We search 12 films with (11-20) faces for an electron affinity of 3.970 eV within 0.100 eV, running LDA in GPAW 26.7.0 on one candidate after another. The table below lists the band gap of each candidate from earlier calculations.

```
candidate         crystal structure   film  band gap (eV)
NaCNO(11-20)                    R3m  5.2 Å           4.41
Na2BrCl(11-20)                 R-3m  8.0 Å           3.89
ZnCdO2(11-20)                   R3m  6.6 Å           0.86
MgZn2CdO4(11-20)               P3m1  8.2 Å           1.30
Ba2PCl(11-20)                  R-3m  6.8 Å           0.38
Hg2TeS(11-20)                   R3m  4.3 Å           1.24
BaCa2Sb2(11-20)               P-3m1  5.1 Å           1.24
NaAlSeS(11-20)                  R3m  5.4 Å           1.57
GaAlAs2(11-20)                  R3m  8.0 Å           0.98
CaZrO3(11-20)                  P3m1  3.5 Å           3.65
HfSiC2(11-20)                  P3m1  8.3 Å           1.22
ScAlN2(11-20)                 P-6m2  3.5 Å           1.20
```

Among films with (11-20) faces, those with a larger band gap mostly have a smaller electron affinity, according to earlier results. We use this to choose the next candidate. First, CaZrO3(11-20) yields 2.167 eV. Below target. Next comes NaAlSeS(11-20), with a smaller band gap (1.57 eV), and the result is 3.181 eV. Too low. The next choice is ZnCdO2(11-20), with a smaller band gap of 0.86 eV, and it returns 5.171 eV. Fitting a straight line to the last two points gives a band gap of roughly 1.29 eV. Of the remaining crystals, MgZn2CdO4(11-20) comes closest at 1.30 eV. It yields 4.798 eV. After four runs, the search stops with no hit. The rule that guides it points to a band gap from 1.30 eV to 1.57 eV, and the remaining candidates all lie outside that window. NaAlSeS(11-20) comes closest, with 3.181 eV.